### Searching among crystals of space group P-3m1 for a prescribed band gap

We search 8 crystals of space group P-3m1 for one with a band gap of 1.21 eV to within 0.10 eV, computing each candidate in turn with TASK in GPAW. The structures used here were obtained from an earlier relaxation with r2SCAN+D3(BJ).

The table lists each candidate with its known mean atomic mass.

```
candidate  mean atomic mass (u)
WSeS                      98.29
Pt3SnS8                   80.04
MoSeS                     68.99
BeS                       20.54
BeSe                      43.99
BeTe                      68.31
CdH2O2                    29.28
PtSn3S8                   67.31
```

Earlier results for crystals of space group P-3m1 show that a higher mean atomic mass mostly goes with a smaller band gap, which guides the choice of candidates. The first candidate is BeTe, with a band gap of 2.94 eV. The result exceeds the target. We turn to WSeS, whose mean atomic mass is higher at 98.29 u, and obtain 1.19 eV. This is the crystal sought, and the search ends after two runs.